Which biaxial strain in the (001) plane gives In4As3P (Pmm2) the minimum direct gap we want

At what biaxial strain in the (001) plane does In4As3P (Pmm2) reach a minimum direct gap of 0.54 eV, to within 0.02 eV? I run LAK calculations in VASP to answer that. The structures come from an earlier relaxation with PBE, not with the method used here. The available runs cover 0, +1.2, +2.4 and +3.6 %, with nothing in between.

The first result, at +3.6 %, is 0.15 eV.

A value below the target came from the very first run, which used an extreme setting. Only the settings on the opposite side are left, and +2.4 % is tried next, giving 0.28 eV.

Going by a straight line through the last two points, the target lies at about 0.0 %. So I take 0 %, the nearest setting, which gives 0.53 eV.

That result is close enough to 0.54 eV, and the search ends after three runs.

You can find every run from above in this table, kept in the order in which I made them.

| strain (%) | minimum direct gap (eV) |
|---|---|
| 3.6 | 0.15 |
| 2.4 | 0.28 |
| 0 | 0.53 |